## A scan over the share of Sc replaced by Al to reach a wanted volume per atom for Sc5InN6 (C2/m)

For Sc5InN6 (C2/m), we look for the share of Sc replaced by Al at which the volume per atom comes to 10.17 Å³ within 0.10 Å³. All runs use PET-MAD-S 1.6 and are done in UPET 0.3.1. Runs can be done at 0, 40, 60, 80 and 100 %, but not at any setting in between or beyond.

The first run, at 80 %, gives 9.53 Å³. Since the result is too low and the direction is not yet known, we make a second run at 100 %. The result is 9.05 Å³.

From a straight line through the two latest results, the target should be reached at about 53 %. Running at 60 %, the nearest option, gives 10.18 Å³. This lies within the tolerance, and we stop here after three runs.